## How to set the strain along [010] under uniaxial stress so that InWO4 (Cmmm) reaches a chosen uniaxial stress

We want the strain along [010] under uniaxial stress at which InWO4 (Cmmm) has a uniaxial stress of -2.97 GPa, give or take 0.50 GPa. The runs below use PBEsol in VASP. For this one, runs can be done at -2, -1, +1 and +2 % and nowhere in between.

The run at -2 % is the starting point, and it yields -5.54 GPa. At this point the result is too low. The physics helps here: more stretching needs more tensile stress. So +1 % is the sensible next step, and it returns 2.56 GPa.

Drawing a straight line through the last two points puts the target near -1.0 %. The closest setting I can use is -1 %, and it gives -2.71 GPa. That meets the target within the tolerance, and the search ends here.